**How the biaxial strain in the (0001) plane sets the basal-plane lattice thermal conductivity at 300 K of SiO2 (P3_121)**

This section asks which biaxial strain in the (0001) plane gives SiO2 (P3_121) a basal-plane lattice thermal conductivity at 300 K of 3.86 W/(m K), within 0.10 W/(m K). Each run is a PET-OMAD-S calculation in UPET. The choice is restricted to the settings -2.4, -1.2, 0, +1.2 and +2.4 %, since runs are possible at these values only.

The search begins at 0 %, with a result of 4.46 W/(m K).
Since the result is too high and the direction is not yet known, a second run at -1.2 % is needed. It yields 5.02 W/(m K).
A straight line through the last two runs reaches the target at about +1.3 %. The nearest available setting is +1.2 %, which gives 3.90 W/(m K).
This is close enough to the target of 3.86 W/(m K), within the tolerance, and the search ends after three runs.

Here are all of the runs from this part, in the order in which they were made.

```
strain (%)  basal-plane lattice thermal conductivity at 300 K (W/(m K))
0                                                                  4.46
-1.2                                                               5.02
1.2                                                                3.90
```